Using rev-vdW-DF2 in VASP, the pressure was adjusted from run to run to bring the lattice parameter c of Al2CuSnS5 (P3m1) to 14.49 Å, within 0.04 Å. The available settings are limited to 0, 2, 4 and 8 GPa.

A first calculation at 8 GPa returns 14.16 Å. The current value is too low, and pressure usually shortens the lattice parameters. The search therefore continued with 4 GPa, which produced 14.47 Å. This meets the target within the tolerance, and the search finished after two runs.